The question is which pressure brings the lattice parameter a of AlGaSe3 (C2/m) to 16.28 Å, within 0.02 Å. Calculations with PBE in VASP 6.6.1 answer it. The set of possible settings is limited to 0, 0.5, 1 and 2 GPa.

First setting: 0 GPa. Result: 16.45 Å. So far the result is too high. Since pressure usually shortens the lattice parameters, the next setting is 0.5 GPa. It gave 16.39 Å.

The linear estimate from the last two runs is about 1.42 GPa. The closest setting on offer is 1 GPa. The result is 16.33 Å. The value improved but still misses the target. The search moves on to 2 GPa and gets 16.22 Å. The search finds no suitable setting. 1 GPa and 2 GPa are adjacent, and 16.28 Å lies between their results. Both miss the tolerance. The best of the two is 1 GPa, at 16.33 Å. A linear estimate places the target at about 1.45 GPa.

Run log, in order of execution:

```
pressure (GPa)  a (Å)
0               16.45
0.5             16.39
1               16.33
2               16.22
```